Calculations with PBE, performed in the unnamed plane-wave code, are used to determine the biaxial strain in the (0001) plane at which ScInO3 (R3c) attains a density of 5.567 g/cm³, within 0.010 g/cm³. The setting can take only the values -4.5, -3, -1.5 and 0 %, and no others are available for calculation.

The first run, at 0 %, gives 5.488 g/cm³.

At this stage the result was too low. It is known that stretching a crystal usually lowers its density. Accordingly, the search moved to −1.5 %, where the calculated value was 5.574 g/cm³.

As this is within the tolerance of the target value, no further runs were made. The search required two runs.

Interpolation between the runs places exactly 5.567 g/cm³ at about −1.38 %.